The aim was to find the biaxial strain in the (110) plane at which the mean nearest-neighbour distance of InF3 (ReO3 type) reached 2.026 Å, within 0.002 Å. This was determined by calculations with LDA in CP2K. The available settings were limited to -3, -2, -1 and 0 %, and no runs were made at other values.

The run at -1 % came first and gave 2.047 Å.

The result up to this point was too high. Because stretching a crystal usually moves its atoms apart, the setting was changed to -2 %. This gave 2.036 Å.

From the last two runs, a linear estimate placed the target at roughly -2.9 %. The nearest setting available was -3 %, which gave 2.026 Å.

The result lay within the tolerance around the target of 2.026 Å, so no further run was made.